Among 12 crystals of space group Amm2, one with a band gap of 2.2 eV, within 0.1 eV, is sought. The band gap is calculated for one candidate at a time at the mBJ level with VASP. The crystal structures had been relaxed beforehand with PBE. The following table gives the mean atomic mass of each candidate, which is known in advance.

| candidate | mean atomic mass (u) |
|---|---|
| ZrHf2TiO8 | 52.01 |
| TaSbO5 | 54.67 |
| AlIn3Sb4 | 107.31 |
| BaSrTi2O6 | 41.67 |
| AlIn3As4 | 83.89 |
| RbHf2AlS5O | 64.57 |
| AlIn3P4 | 61.92 |
| CsRbSr2Cl6 | 60.63 |
| RbLiTa2O6 | 55.03 |
| Cd4TeSe2S | 95.91 |
| Mg3ZnSeS3 | 39.18 |
| Zn4SeS3 | 54.58 |

Earlier results for crystals of space group Amm2 show that a higher mean atomic mass mostly goes with a smaller band gap, and this trend is used to guide the choice of candidates.

The first candidate, ZrHf2TiO8, yields a band gap of 3.6 eV. A higher mean atomic mass is sought next because the value is too high, and RbHf2AlS5O, with a mean atomic mass of 64.57 u, gives 1.8 eV. Linear estimation based on the last two results indicates a mean atomic mass of roughly 61.78 u. The candidate nearest to this, AlIn3P4 at 61.92 u, results in 1.8 eV. Since this result is too low, a crystal with a lower mean atomic mass is selected next: TaSbO5, with 54.67 u, which gives 2.2 eV. This crystal is therefore the one sought, and the search was ended after four runs.